A crystal of specified minimum direct gap from crystals that contain scandium

Which of 15 crystals that contain scandium has a minimum direct gap of 3.555 eV, within 0.100 eV? The minimum direct gap is calculated with PBE in SIESTA, one candidate at a time.

Values of formation energy for the candidates, taken from earlier calculations:

| candidate | formation energy (eV/atom) |
|---|---|
| LuScO3 (I4/mcm) | -2.899 |
| Sc2Al2InN5 (R-3m) | -1.265 |
| KScSn2O6 (Amm2) | -1.855 |
| Sc2AlN3 (P-3m1) | -1.843 |
| ScSbTe3 (Cc) | -0.532 |
| ScAl2In3N6 (Cm) | -0.743 |
| Sc2ZrSiO7 (Cmc2_1) | -3.100 |
| YScGaN3 (P3m1) | -1.341 |
| ScTaO4 (Pnc2) | -3.254 |
| Sc4InN5 (I4/mmm) | -1.668 |
| ScH2F (P4/mmm) | -1.535 |
| ScB3N4 (P3m1) | -0.986 |
| LaYSc2O6 (R32) | -3.573 |
| RbScO2 (P6_3/mmc) | -2.791 |
| Sc2SiO5 (Cmc2_1) | -3.146 |

For crystals that contain scandium, earlier results link a higher formation energy mostly to a smaller minimum direct gap. The search uses this to choose candidates.

First candidate: LuScO3, giving 0.830 eV. Since the value is too low, the search moves to a lower formation energy: LaYSc2O6 (-3.573 eV/atom), giving 3.946 eV. A straight line through the last two points calls for a formation energy of about -3.488 eV/atom. ScTaO4, whose formation energy is -3.254 eV/atom, comes nearest and gives 3.519 eV. The result is within the tolerance, and this crystal is the one sought.